At which biaxial strain in the (010) plane does the band gap of MgZn2O3 (Cm) come to 3.07 eV, within 0.01 eV? This is determined here by calculations with HSE06@PBE, carried out in GPAW. All crystals were first relaxed with PBE, and the calculations were then performed on the relaxed structures. Only the settings -1, 0, +1 and +2 % were available for the runs.

Starting from 0 %, the first result is 3.15 eV.

The first value lies above the target, but with only one point the direction is unclear. A second run at −1 % gives 3.17 eV.

The result moved away from the target, and the search turns to +2 %, on the opposite side, which yields 2.99 eV.

According to a straight line through the previous two runs, the target lies at about +0.7 %. At +1 %, the setting closest to this, the calculation gives 3.07 eV.

The value is close enough to the target, and the search ends after four runs.